At which share of S replaced by Se does the band gap of NaYS2 (R-3m) equal 1.91 eV, within 0.02 eV? The question is answered by PBEsol calculations in the unnamed plane-wave code. Calculations can be carried out only at the following settings: 0, 33.3, 50, 83.3 and 100 %.

The first run, at 0 %, gives 2.14 eV. At the limit of the range the value obtained was higher than required. The search therefore moves inward to 33.3 %, for which the calculation gives 1.99 eV. Drawing a straight line through the two latest results gives about 51 % for the target. The run is made at 50 %, the nearest available setting, and yields 1.90 eV. This satisfies the tolerance. In total the search comprised three runs.

The following table gives all runs in order of execution.

| share replaced (%) | band gap (eV) |
|---|---|
| 0 | 2.14 |
| 33.3 | 1.99 |
| 50 | 1.90 |